# Matching a target transverse speed of sound among crystals that contain mercury

The search looked for a transverse speed of sound of 1.423 km/s, within 0.030 km/s, among 12 crystals that contain mercury. Each candidate was calculated in turn in LAMMPS at the Stillinger-Weber level.

Below, each candidate is listed with its mean nearest-neighbour distance, taken from earlier calculations.

| candidate | structure | mean nearest-neighbour distance (Å) |
|---|---|---|
| CdHg4Te5 | I-4m2 | 2.798 |
| ZnCd3Hg4Te8 | Cm | 2.758 |
| Cd3Hg3TeS5 | P3m1 | 2.549 |
| ZnHg3Se2S2 | Cm | 2.476 |
| Zn3HgTe2S2 | P3m1 | 2.457 |
| Zn2CdHgSe4 | R3m | 2.505 |
| ZnHg5Te3Se3 | Cm | 2.638 |
| CdHgTeS | R3m | 2.600 |
| Cd2HgTe2S | Imm2 | 2.681 |
| Zn2CdHgS4 | P1 | 2.391 |
| Cd2HgTe3 | P3m1 | 2.801 |
| Cd3HgTeSe2S | Cm | 2.603 |

Among crystals that contain mercury, a larger mean nearest-neighbour distance had mostly gone with a lower transverse speed of sound in earlier results. The choice was guided by this.

1. The search began with ZnHg5Te3Se3, which gave 1.502 km/s.
2. Too high. The search moved to a larger mean nearest-neighbour distance and chose Cd2HgTe2S, at 2.681 Å, which gave 1.810 km/s.
3. For Cd2HgTe2S, the result departed from the target in spite of its mean nearest-neighbour distance, so the rule of thumb did not fully hold. To bring the value down, CdHg4Te5 was calculated next, its mean nearest-neighbour distance being 2.798 Å and thus larger. The result was 1.422 km/s.

This crystal matched the target of 1.423 km/s, and the search was ended after three runs.